Searching crystals of space group Pmmm that contain platinum for a target density

This search goes through 12 crystals of space group Pmmm that contain platinum until one reaches a density of 11.137 g/cm³ within 0.100 g/cm³. Calculations use PBEsol in Quantum ESPRESSO, one candidate at a time.

The table below lists the known mean atomic mass for every candidate.

```
candidate	mean atomic mass (u)
Co3PtSi8	50
Zn2PdPt	108
MnFe4Pd2Pt	86
Pd3Pt3Si2	120
Fe2Ni2PdPt3	115
Mn2PdPt	103
Fe2CoNi3Pt2	92
Tl2Pt10AsP	176
Fe2NiPt	91
Cu3Pt	96
NiPtRu2	114
AlNiAgPt	97
```

Previous results for crystals of space group Pmmm that contain platinum show mean atomic mass and density rising together in most cases, with a higher mean atomic mass usually paired with a higher density. This guides the selection.

First, Cu3Pt is calculated, giving a density of 13.002 g/cm³.

Since the value is too high, we choose MnFe4Pd2Pt, whose mean atomic mass is lower at 86 u. The result is 11.139 g/cm³.

It is the crystal that was looked for, found after two runs.